**Candidate selection for a required volume per atom among crystals that contain lead**

We require a crystal, from 17 crystals that contain lead, whose volume per atom is 14.41 Å³ (tolerance 0.60 Å³). Each candidate is calculated in turn with VASP 6.6.1 at the PBEsol level.

For guidance, the mean atomic mass of each candidate, already known, is tabulated below.

```
candidate            mean atomic mass (u)
Zr10AlGaPb6 (P-31m)                125.12
Pb8Se5S3 (Pmm2)                    134.29
ZrAl2PbO6 (I-42m)                   44.84
Ta2SnPbS4 (P-6m2)                  102.01
Ge4SnPb4C (R3m)                    125.00
TaSnPbC (P3m1)                     129.72
Hf2Ni2SiPb (P-4m2)                 118.28
LiAuRh2Pb8 (P422)                  172.28
Be2Pb2As3P (R3m)                    86.02
Zn2Pb3Se2S3 (R3m)                  100.65
ZrSnPb2O6 (Cm)                      72.03
IrPbAsP (P3m1)                     126.33
Pb5Te2Se2S (R3m)                   148.12
SiGe10Pb (P1)                       80.13
Ag2GePbS4 (Aem2)                    77.98
HfTiPb2S6 (Amm2)                    83.31
Pb2TeSe (Pmmm)                     155.24
```

For crystals that contain lead, previous results indicate that the volume per atom is mostly larger where the mean atomic mass is higher. The choice of the next candidate follows this trend.

Zn2Pb3Se2S3 was calculated first and gives 28.60 Å³. Being too high, this points towards a lower mean atomic mass. The candidate ZrAl2PbO6, with a mean atomic mass of 44.84 u, gives 10.31 Å³. From the last two results, a linear estimate puts the target at a mean atomic mass of roughly 57.35 u. Among those left, ZrSnPb2O6 is nearest with 72.03 u. It yielded 14.13 Å³. That matches the target of 14.41 Å³, so this is the crystal being looked for.